**A crystal with the wanted longitudinal speed of sound among crystals that contain chlorine**

To find a longitudinal speed of sound of 4.7 km/s within 0.1 km/s among 9 crystals that contain chlorine, we calculated the candidates one at a time with SevenNet-l3i5 in SevenNet 0.13.0.

Here is the volume per atom for each candidate, taken from earlier calculations.

```
candidate	structure	volume per atom (Å³)
Cs2CdCl4	I4/mmm	35.47
Mg4AsCl5	P-62m	25.62
Cs2LiLuCl6	R-3m	30.10
Li5Br4Cl	I4/mmm	20.31
Ba3SrCl4F4	I4mm	23.40
CsPbBrCl2	P4/mmm	39.61
KBe2BCl2O3	R32	16.88
CsRbClF	P4mm	35.61
Cs2ReCl6	Fm-3m	33.39
```

Among crystals that contain chlorine, a larger volume per atom has mostly gone with a lower longitudinal speed of sound in earlier results, and the search uses that as a guide. A first calculation for Mg4AsCl5 gives a longitudinal speed of sound of 4.9 km/s. The result is above the target, so the next candidate should have a larger volume per atom. Cs2ReCl6, with 33.39 Å³, comes out at 1.9 km/s. The result is below the target, so the next candidate should have a smaller volume per atom. Cs2LiLuCl6, with 30.10 Å³, comes out at 2.7 km/s. We stopped here without finding a suitable crystal. Judging by the data collected and the rule that guided the choices, a volume per atom from 25.62 Å³ to 30.10 Å³ is what's needed. None of the candidates not yet computed sits in that window. The best we got was 4.9 km/s, for Mg4AsCl5.